We want the strain along [100] under uniaxial stress that brings the minimum direct gap of ScAlIn2O6 (Cm) to 2.341 eV, give or take 0.009 eV. Calculations with PBE, run in GPAW 26.7.0, are used to find it. Only -3, -2, -1 and 0 % are on offer as run settings.

Starting at 0 %, the result is 2.259 eV. As the opening run used the end-most setting and the result was too low, the search can only go one way from here. -1 % gave 2.312 eV. On a straight line through the last two results, the target would lie at about -1.5 %. The nearest setting to hand is -2 %. It gives 2.358 eV. Search ends without a match. The target of 2.341 eV falls between the results for -2 % and -1 %, adjacent settings, and both miss by more than the tolerance. Best available: -2 %, giving 2.358 eV. Linear interpolation puts the target at roughly -1.6 %.